**Finding the share of Al replaced by Sn at which Al5GaN6 (Cm) reaches a target lattice parameter a**

The task is to bring the lattice parameter a of Al5GaN6 (Cm) to 11.47 Å, within 0.02 Å, by changing the share of Al replaced by Sn. Each run is a CHGNet 0.3.0 calculation in the chgnet package. The choice is limited to 0, 6.67, 10 and 20 %. A run at a setting in between is not possible.

We start at 10 %. The result is 11.60 Å. The result is too high, and one run cannot tell us which way to move. At 0 % we get 11.46 Å. That is within the tolerance, so the search stops here.